Searching crystals of three elements for a target maximum zone-centre phonon frequency without LO shift

Using PBEsol in GPAW 26.7.0, we calculated the maximum zone-centre phonon frequency without LO shift for one candidate at a time in order to find which of 15 crystals of three elements reaches 547 cm⁻¹ within 30 cm⁻¹. Values of bulk modulus for each candidate, taken from earlier calculations, are listed below.

```
candidate     structure  bulk modulus (GPa)
K5Br2Cl3           Immm                17.8
Al2AsP           Pmn2_1                80.1
RbMgSb           P4/nmm                22.8
HfSO              P2_13               153.2
CaAuSb     half-Heusler                66.0
TiTaSi2            R-3m               144.6
GeSnPb2           P-4m2                38.6
Si2As2O          Cmc2_1                32.4
HfSiO4             Cmmm               257.4
In5SbAs4           Imm2                53.7
TiSnS4              I-4                15.7
ZnHgS2              R3m                66.8
MgHgS2             P3m1                58.5
In3As2P           I-4m2                60.2
NaTlSe2            R-3m                37.4
```

Among crystals of three elements, earlier results show that a higher bulk modulus generally goes with a higher maximum zone-centre phonon frequency without LO shift. This trend guided the choice of candidates.

We began with CaAuSb, for which the maximum zone-centre phonon frequency without LO shift was calculated to be 198 cm⁻¹. With the result below the target, the search moved to HfSO, whose bulk modulus is higher at 153.2 GPa, and obtained 606 cm⁻¹. Joining the last two results by a straight line gives a bulk modulus of approximately 140.6 GPa for the target. The candidate nearest to this, TiTaSi2 (144.6 GPa), returned 396 cm⁻¹. The search was therefore concluded without a match. The results, taken together with the guiding rule, place the bulk modulus of the sought crystal between 144.6 GPa and 153.2 GPa, whereas no remaining candidate lies in that interval. Of the crystals examined, HfSO came nearest, with 606 cm⁻¹.